**La3YO6 (Pm): adjusting share of La replaced by Lu to reach a chosen density**

We determine the share of La replaced by Lu for which the density of La3YO6 (Pm) equals 6.41 g/cm³ within 0.10 g/cm³, and we do so by running SevenNet-l3i5+D3(BJ) calculations in SevenNet. For this question, the available settings are 0, 33.3, 66.7 and 100 %, and we cannot compute any values in between.

The search starts at 33.3 %, where the result is 7.27 g/cm³.

The value lies above the target. Since a single run does not tell us the direction, we try 66.7 % next and obtain 8.14 g/cm³.

From a linear estimate based on the last two runs, we expect the target near 0 %. We run at 0 %, the closest available setting, and obtain 6.41 g/cm³.

This lies within the tolerance of the target, so the search ends after three runs.

To keep track of the steps, the table below sets out every run in the order in which it happens.

```
share replaced (%)  density (g/cm³)
33.3                           7.27
66.7                           8.14
0                              6.41
```